At what pressure does the volume per atom of InP (zinc blende) reach 24.0 Å³, to within 0.1 Å³? This is answered with a series of PBEsol calculations in VASP 6.6.1. Calculations can be carried out only at 0, 2, 4 and 8 GPa, so any answer is restricted to these settings.

The search begins with a run at 0 GPa. The result is 25.4 Å³. Because pressure lowers the volume per atom and the current value is too high, the workflow selects 4 GPa as the next setting. It returns 24.1 Å³. This meets the target of 24.0 Å³ within the tolerance, which concludes the search.